The question here is at which strain along [0001] under uniaxial stress the volume per atom of CdHgAsBr (R3m) comes within 0.030 Å³ of 30.615 Å³. I answered it with PBEsol calculations in VASP. I can only run the calculation at the following settings: -3.6, -2.4, -1.2 and 0 %.

The first run, at 0 %, gives 30.810 Å³. The current value is too high. From physics, stretching a crystal usually gives it more volume. The next setting is therefore -1.2 %, and there the value is 30.599 Å³. I accepted this value, since it lies within the tolerance, and made no further runs.